### Crystals of space group P4/m: picking one by its band gap

We search 11 crystals of space group P4/m for a band gap of 3.091 eV, within 0.100 eV, calculating one candidate at a time with HSE06@PBE in GPAW 26.7.0. The structures we start from come out of an earlier relaxation with PBEsol, not with the method used here.

We already know the mean atomic mass of every candidate, so we list it here:

```
candidate      mean atomic mass (u)
Sr2ZrSnO6                     48.12
Li2NbSbO6                     32.45
Na2TaNbO6                     41.58
Cs2BaSnI6                    128.33
Sr4Ta2AlGaO12                 50.05
Li2TaNbO6                     38.37
Cs2SnPbCl6                    80.44
Li2HfWO6                      47.22
Sr2HfSnO6                     56.84
Rb2SnPbCl6                    70.95
Cs2GeSnI6                    121.86
```

Earlier results for crystals of space group P4/m show that those with a higher mean atomic mass mostly have a smaller band gap. We use that to pick which candidate to try. Our first calculation, for Cs2SnPbCl6, gives a band gap of 1.946 eV. Too low. We move to a lower mean atomic mass and take Sr2HfSnO6, whose mean atomic mass is 56.84 u. It gives 5.388 eV. A straight line through the last two results puts the target at a mean atomic mass of about 72.59 u. Of the crystals left, Rb2SnPbCl6 comes nearest, at 70.95 u, and gives 2.120 eV. Here the search comes up empty. The rule and the data so far tell us to look for a mean atomic mass between 56.84 u and 70.95 u. We go through the remaining candidates, and none of them lies there. Of all the results, the value for Rb2SnPbCl6, 2.120 eV, comes nearest.